This entry tracks a search for the biaxial strain in the (0001) plane that brings the maximum zone-centre phonon frequency without LO shift of ZnCdTe2 (P3m1) to 182.3 cm⁻¹, within 0.5 cm⁻¹, using PBEsol calculations in VASP 6.6.1. Bear in mind that we can only look at -3, -1.5, 0, +1.5 and +3 %, since those are the settings for which runs can be done here.

Starting from +3 %, the first result is 171.7 cm⁻¹. The first run sat at one end of the available settings and its value came out too low. That leaves only the settings on one side, so the next run uses 0 %, which gives 175.1 cm⁻¹. The last step went the right way but not far enough, so the next run is at -1.5 %, further on. It gives 178.6 cm⁻¹. A straight-line estimate through the last two runs lands at about -3.1 %. Since -3 % is the nearest available setting, that was run next, giving 182.4 cm⁻¹. This is within the tolerance of the target, so the search stops here after four runs.

All runs mentioned so far are collected in the following table, in the order they were carried out.

| strain (%) | max. phonon at Γ, no LO shift (cm⁻¹) |
|---|---|
| 3 | 171.7 |
| 0 | 175.1 |
| -1.5 | 178.6 |
| -3 | 182.4 |